## Screening films that contain aluminium for a chosen electron affinity

Which of these 10 films that contain aluminium has an electron affinity of 4.447 eV, within 0.050 eV? To answer that, the candidates were calculated one at a time with r2SCAN in VASP.

Previous calculations provide the mean nearest-neighbour distance of all candidates, as follows:

| candidate | crystal structure | film | mean nearest-neighbour distance (Å) |
|---|---|---|---|
| Al2BAsP2(100) | Imm2 | 3.7 Å | 2.06 |
| AlN(110) | rock salt | 10.0 Å | 1.96 |
| TaAlO4(100) | C2/m | 5.8 Å | 1.84 |
| AlIn2Sb3(100) | I-4m2 | 6.9 Å | 2.76 |
| Al2GaInSb4(010) | Cm | 6.6 Å | 2.68 |
| Al2Ga3SbAs3N3(10-10) | P31m | 15.4 Å | 2.11 |
| AlIn2As2P(010) | Imm2 | 18.7 Å | 2.49 |
| GaAlAs2(11-20) | R3m | 12.2 Å | 2.44 |
| Al3In2P5(11-20) | R3m | 4.0 Å | 2.35 |
| InAlSb2(11-20) | P3m1 | 6.7 Å | 2.71 |

The choice is guided by earlier results for films that contain aluminium: in those, a larger mean nearest-neighbour distance mostly came with a larger electron affinity.

The first candidate is AlIn2As2P(010), and its electron affinity comes out at 3.891 eV. The result is below the target. I therefore moved to a crystal with a larger mean nearest-neighbour distance, namely AlIn2Sb3(100) (2.76 Å), which gives 4.533 eV. A linear estimate from the last two runs gives a mean nearest-neighbour distance of roughly 2.72 Å. The nearest crystal still available is InAlSb2(11-20) (2.71 Å), with a result of 4.434 eV. This is close enough to the target of 4.447 eV, so the search ends here, after three runs.